We look for the pressure that brings the lattice parameter a of ScAl4BN6 (P3m1) to 3.097 Å (tolerance 0.001 Å), calculating with SevenNet-l3i5 in SevenNet. Calculations can be done at 0, 1.5, 3 and 4.5 GPa and at no other setting.

A first run at 0 GPa comes out at 3.105 Å. We are too high at the moment. Since pressure usually shortens the lattice parameters, 3 GPa is the sensible next step. It comes out at 3.088 Å. Drawing a straight line through the last two results gives roughly 1.4 GPa. The nearest setting we can use is 1.5 GPa, and it gives 3.096 Å. That matches 3.097 Å within the tolerance, so no more runs are needed.